Objective: find the pressure at which the band gap of MgMoN2 (P6_3/mmc) reaches 0.770 eV within 0.007 eV. Each run is a PBEsol calculation in CP2K. Runs are available only at the following settings: 0, 4, 8, 12 and 16 GPa.

The initial calculation at 16 GPa yields 0.903 eV. First run: boundary setting, value too high. Consequently only one direction is open. The next run, with 12 GPa, returns 0.874 eV. The last two results, joined by a straight line, put the target near -2.3 GPa. The run is made at 0 GPa, the closest available setting, and gives 0.773 eV. The search is terminated: the tolerance is satisfied after three runs.